Aim: among 14 crystals of space group Imm2, find one with a Young's modulus of 164 GPa, within 9 GPa. Candidates are calculated one by one with MACE-MPA-0 in MACE 0.3.16. Values of volume per atom for the candidates come from earlier calculations and are given below.

<table>
<tr><th>candidate</th><th>volume per atom (Å³)</th></tr>
<tr><td>AlGaInAs3</td><td>25.5</td></tr>
<tr><td>BaSrSn</td><td>43.1</td></tr>
<tr><td>Co3NiRh</td><td>11.8</td></tr>
<tr><td>MnCrSe2</td><td>19.4</td></tr>
<tr><td>ZrHfNbN3</td><td>11.7</td></tr>
<tr><td>TaCrN2</td><td>9.7</td></tr>
<tr><td>Ga3AsP2</td><td>21.7</td></tr>
<tr><td>ZrSiGeSnO8</td><td>10.9</td></tr>
<tr><td>In3SbAs2</td><td>31.8</td></tr>
<tr><td>Hf3MoN2</td><td>14.8</td></tr>
<tr><td>Zn2CoTe3</td><td>28.2</td></tr>
<tr><td>MgHfFe2Pt2</td><td>15.7</td></tr>
<tr><td>ZrNbCrN3</td><td>10.7</td></tr>
<tr><td>AlB4AsP4</td><td>13.5</td></tr>
</table>

Earlier results for crystals of space group Imm2 show that those with a larger volume per atom mostly have a lower Young's modulus. This guides the choice here, though the rule is drawn from crystals of space group Imm2 only.

The first candidate is MnCrSe2, with a Young's modulus of 64 GPa. Since the value is too low, ZrNbCrN3 is chosen for its smaller volume per atom of 10.7 Å³. Its result is 193 GPa. A straight line through the two latest results meets the target at a volume per atom of about 12.7 Å³. AlB4AsP4 (13.5 Å³) is the nearest still untried, and it gives 158 GPa. The crystal matches the target of 164 GPa, so no further crystals need checking.